Searching crystals of space group Pa-3 for a target longitudinal speed of sound

One at a time, 9 crystals of space group Pa-3 are calculated with r2SCAN+D3(BJ) in VASP 6.6.1 until one shows a longitudinal speed of sound of 5.13 km/s, within 0.10 km/s. Each candidate's mean atomic mass is known beforehand and appears in the table below.

```
candidate  mean atomic mass (u)
PtS2                       86.4
AlSb                       74.4
HfTe2                     144.6
TiTe2                     101.0
TiSe2                      68.6
AlAs                       51.0
AlP                        29.0
RuS2                       55.1
TiS2                       37.3
```

Since earlier results for crystals of space group Pa-3 show a higher mean atomic mass mostly going with a lower longitudinal speed of sound, the candidates are chosen accordingly.

The search starts with AlAs, which gives 5.97 km/s. Too high a result calls for a higher mean atomic mass, and TiSe2, with 68.6 u, gives 5.19 km/s. Since this is within the tolerance of the target value, this crystal is the one that was looked for, found after two runs.